### Screening crystals that contain arsenic for a prescribed net spin moment per atom

Among 12 crystals that contain arsenic, we seek one with a net spin moment per atom of 0.259 μB within 0.060 μB. The net spin moment per atom is calculated for one candidate at a time with PBE+U in VASP 6.6.1.

The volume per atom of each candidate, known from earlier calculations, is listed below.

| candidate | volume per atom (Å³) |
|---|---|
| LiCrAsO4 (Pnma) | 11.6 |
| EuIrAs (P2_13) | 23.4 |
| Ni3As4O14 (P-1) | 12.6 |
| EuAsP9 (Cmc2_1) | 22.4 |
| RbCrAsO4 (P-1) | 17.6 |
| Eu2Mn3Cu9As7 (Pm) | 16.4 |
| BaCo2As2O8 (R-3) | 13.7 |
| Eu2Fe4AsP3 (Amm2) | 16.5 |
| Ni2As2O7 (C2/m) | 12.1 |
| CaMn2As2O10 (Fddd) | 12.4 |
| GdFe4As12 (Im-3) | 17.1 |
| Y2MnAsO7 (Imma) | 11.7 |

Within crystals that contain arsenic, a larger volume per atom has mostly been found together with a larger net spin moment per atom in previous results, and this observation informs which candidate is examined next.

The search starts with LiCrAsO4, which gives 0.000 μB. This result is too low, so a crystal with a larger volume per atom is chosen next: Ni3As4O14, with a volume per atom of 12.6 Å³. It gives 0.286 μB. This crystal is therefore the one sought, and the search ends after two runs.